**Steering TiCrC2 (R-3m) towards a target in-plane stress through the biaxial strain in the (0001) plane**

At what biaxial strain in the (0001) plane does the in-plane stress of TiCrC2 (R-3m) reach -8.5 GPa, to within 0.9 GPa? Calculations with PET-MAD-S 1.6 in UPET 0.3.1 answer the question. Any answer has to come from a short list, since runs are available at -1.6, -0.8, +0.8 and +1.6 % and nowhere in between.

The opening run is made at +1.6 % and returns 8.1 GPa. Because more stretching needs more tensile stress, a value that is too high points towards -0.8 %. Running that setting yields -4.4 GPa. A straight line through the last two runs reaches the target at about -1.59 %. The nearest available setting is -1.6 %, which gives -8.9 GPa. This falls within the tolerance of the target, and the search ends after three runs.